Among 12 crystals of space group R3m, the one with a mean nearest-neighbour distance of 2.2269 Å, within 0.0300 Å, is sought. The mean nearest-neighbour distance is calculated with r2SCAN in the unnamed code for one candidate at a time.

The following table gives the known mean atomic mass of every candidate.

```
candidate   mean atomic mass (u)
ZrSiC2                     35.83
Ga3B2As5                   60.54
V2GeC                      46.63
AlGaBiAs                   95.15
TaSiC2                     58.26
GaAlAs2                    61.64
Al3GaInAs5                 64.01
SrNb3O6                    46.23
HfC                        95.25
ZnCd4Te4Se                110.44
CdHgTeSe                  129.89
Zn2CdHgSe4                 94.96
```

For crystals of space group R3m, it is known from earlier results that a higher mean atomic mass is mostly accompanied by a larger mean nearest-neighbour distance. This trend is used to select the next candidate.

The search starts with Zn2CdHgSe4, which gives 2.5220 Å.

This result is above the target, so a crystal with a lower mean atomic mass is taken next: GaAlAs2, whose mean atomic mass is 61.64 u. It gives 2.4556 Å.

A lower mean atomic mass is sought in the next candidate because the last result lies above the target. This leads to ZrSiC2, with 35.83 u, which gives 1.9734 Å.

Drawing a straight line through the last two points, the target should sit near a mean atomic mass of 49.40 u. V2GeC is nearest among those left, with 46.63 u, and comes out at 2.1715 Å.

A higher mean atomic mass is sought in the next candidate because the last result lies below the target. This leads to TaSiC2, with 58.26 u, which gives 1.9601 Å.

The calculation of TaSiC2 does not follow the rule of thumb, as the result moved away from the target. Other factors besides the mean atomic mass are thus involved, and the search continues. A higher mean atomic mass is sought in the next candidate because the last result lies below the target. This leads to Ga3B2As5, with 60.54 u, which gives 2.2366 Å.

With this result inside the tolerance, the crystal is identified as the one sought, after six runs.